### Finding the right strain along [1-100] under uniaxial stress for a chosen volume per atom in Ru4Si3Ge (R3)

The goal is a volume per atom of 13.26 Å³ for Ru4Si3Ge (R3), give or take 0.01 Å³. The question is what strain along [1-100] under uniaxial stress gets there. We use PBEsol calculations in the unnamed code to find out. Runs were possible at a fixed set of settings only. These were -2.4, -1.2, 0, +1.2 and +2.4 %.

We start at 0 %. The result is 13.19 Å³. The current value is too low. Here the physics helps, since stretching a crystal usually gives it more volume. The next setting is therefore +2.4 %. It gives 13.33 Å³. A linear estimate puts the target at roughly +1.2 %. We try +1.2 %, the nearest setting, and get 13.26 Å³. The target is reached, and the search ends after three runs.

For reference, the table shows each run from the search above, in the order they were made.

```
strain (%)  volume per atom (Å³)
0                          13.19
2.4                        13.33
1.2                        13.26
```